## Which share of P replaced by N gives AlP (zinc blende) the wanted heat capacity at 300 K?

Here I looked for the share of P replaced by N that gives AlP (zinc blende) a heat capacity at 300 K of 20.9 J/(K·mol of atoms), allowing a deviation of 0.3 J/(K·mol of atoms). All runs used PET-OMAD-S in UPET 0.3.1. Since the calculations can only be done at 0, 25, 50, 75 and 100 %, the question really comes down to which of these settings gets closest.

I started at 100 %, which gives 15.4 J/(K·mol of atoms). Starting at an extreme setting has a useful consequence here: the value was too low, so every remaining candidate lies on the same side. The next run used 75 % and returned 17.6 J/(K·mol of atoms). The value moved toward the target, though not far enough. Going further, to 50 %, gives 18.9 J/(K·mol of atoms). A straight line through the last two runs reaches the target at about 12 %. The nearest setting available is 0 %, which gives 20.7 J/(K·mol of atoms). This is close enough to the target of 20.9 J/(K·mol of atoms), and the search ends after four runs.